This example shows how to search for the pressure that brings the maximum zone-centre phonon frequency without LO shift of LiInO (P4/mmm) to 414.98 cm⁻¹, within 2.00 cm⁻¹. Each run is an LDA calculation in SIESTA. We are limited to a fixed set of settings here, namely 0, 2.5, 5, 7.5 and 10 GPa, so no other values can be chosen.

A first run at 0 GPa returns 388.27 cm⁻¹. Because the first run was already at an extreme setting and came out too low, only settings in the other direction remain. We therefore move to 2.5 GPa, which gives 391.54 cm⁻¹. Since the last step did not go far enough, we carry on in the same direction to 7.5 GPa and obtain 415.75 cm⁻¹. This lies within the tolerance, so the search is finished after three runs.